### Strain along [110] under uniaxial stress as a means of setting the volume per atom of YSc2InN4 (I4/mmm)

The aim is to find, by calculation with PBE in Quantum ESPRESSO 7.5, the strain along [110] under uniaxial stress for which the volume per atom of YSc2InN4 (I4/mmm) equals 12.676 Å³ within 0.010 Å³. Calculations are available at -2.4, -1.6, -0.8 and 0 % and at no other settings.

Starting at 0 % gives a value of 12.764 Å³.

It is known that stretching a crystal usually gives it more volume. Given a value that is too high, the search turns to -0.8 %, where the result is 12.708 Å³.

A straight line through the last two runs reaches the target at about -1.26 %. The nearest available setting is -1.6 %, which gives 12.651 Å³.

Between -1.6 % and -0.8 %, two adjacent settings, the target of 12.676 Å³ is passed, but both results miss it by more than the tolerance. Of these, -1.6 % comes nearest, at 12.651 Å³. Linear interpolation places the target at about -1.25 %.